The aim is a minimum direct gap of 1.45 eV for GaCuSe2 (I-42d), within 0.02 eV, and the pressure needed for it is determined by calculation (GLLB-SC, GPAW 26.7.0). All calculations were performed on structures previously relaxed with PBEsol. The choice of setting is confined to 0, 2, 4 and 6 GPa, as runs cannot be performed anywhere else.

A first run was made at 0 GPa, giving 1.04 eV.
Since the first run, at an extreme setting, gave a value that was too low, the settings on one side only are left. The next run is made with 2 GPa, giving 1.18 eV.
According to a straight line through the last two points, the target lies at about 5.9 GPa. A run at the nearest setting, 6 GPa, yielded 1.45 eV.
This agrees with the target of 1.45 eV within the tolerance. The search is therefore completed, after three runs.